At what biaxial strain in the (001) plane does the density of ZrTiSi3Ge (C2) reach 5.378 g/cm³, within 0.010 g/cm³? Calculations with PET-OMat-S in UPET answer this. Only -3, -2, -1 and 0 % are open to calculation.

The first setting tried is 0 %. It yields 5.120 g/cm³. The result is too low, and stretching a crystal usually lowers its density. So -1 % is the next setting. It yields 5.206 g/cm³. By a linear estimate, the target lies at about -3.0 %. The closest available setting is -3 %, and it gives 5.380 g/cm³. With 5.380 g/cm³, the run at -3 % meets the target of 5.378 g/cm³. In total, three runs were needed.

The runs, in the order they were carried out, are collected here.

| strain (%) | density (g/cm³) |
|---|---|
| 0 | 5.120 |
| -1 | 5.206 |
| -3 | 5.380 |